**Adjusting share of In replaced by Al to reach a target longitudinal speed of sound in In4As3P (Pmm2)**

At which share of In replaced by Al does In4As3P (Pmm2) have a longitudinal speed of sound of 4.9 km/s, to within 0.1 km/s? Calculations with PBE in VASP are used to answer this. For now, the runs are limited to the settings 25, 50, 75 and 100 %.

The first run, at 75 %, gives 5.5 km/s. That is too high, and one run does not show which way to go, so a second run follows at 25 %. It gives 4.5 km/s. The linear estimate through the last two points is about 45 %. At 50 %, the nearest setting available, the result is 4.9 km/s. With this result inside the tolerance, no further runs are needed.